## Adjustment of biaxial strain in the (0001) plane to obtain a given density in SiSn (wurtzite)

The search described here concerns the biaxial strain in the (0001) plane at which the density of SiSn (wurtzite) attains 4.305 g/cm³, allowing a deviation of 0.006 g/cm³. It relies on calculations with GFN1-xTB, run in tblite. Calculations can be performed only at the following settings: 0, +0.75, +1.5 and +2.25 %.

The starting point is 0 %, which gives 4.429 g/cm³. It is known that stretching a crystal usually lowers its density. As the value at this stage is too high, the search proceeds to +1.5 %, which gives 4.342 g/cm³. Drawing a straight line through the two most recent runs gives an estimate of about +2.14 %. Of the available settings, +2.25 % lies nearest, and the run there gives 4.306 g/cm³. The result is therefore close enough to the target of 4.305 g/cm³, and the search ends after three runs.